Task: find the share of Sb replaced by P at which the volume per atom of Al2InBSb4 (Pmm2) reaches 27.263 Å³, within 0.400 Å³. Calculations with PBEsol in VASP 6.6.1 answer this. The available settings are 0, 25, 50, 75 and 100 %, and nothing in between can be run.

At 25 %, the first result is 24.859 Å³. The value falls short of the target. To find the direction, a second run is made at 75 %. Result: 20.911 Å³. The last step went the wrong way. Next comes 0 %, on the other side. It gives 27.198 Å³. Close enough to 27.263 Å³. The search stops after three runs.